## Cd2HgTe2S (Imm2): strain along [001] under uniaxial stress required for a given minimum direct gap

Problem: at which strain along [001] under uniaxial stress does the minimum direct gap of Cd2HgTe2S (Imm2) reach 0.625 eV, within 0.005 eV? Calculations with HSE06 in PySCF answer this. The crystal structures had been relaxed with r2SCAN beforehand. The calculations are restricted to the settings -1.6, -0.8, 0, +0.8 and +1.6 %.

At 0 %, the first run yields 0.659 eV. Too high, direction unknown. Second run at -1.6 %: 0.706 eV.

A straight line through the last two runs reaches the target at about +1.16 %. The nearest available setting is +0.8 %, which gives 0.636 eV. Not yet far enough. Continuing to +1.6 % yields 0.611 eV. Result: no setting is within the tolerance. The target 0.625 eV is bracketed by the neighbours +0.8 % and +1.6 %, but both miss it. Closest: +0.8 %, with 0.636 eV. Linear estimate for the target: about +1.15 %.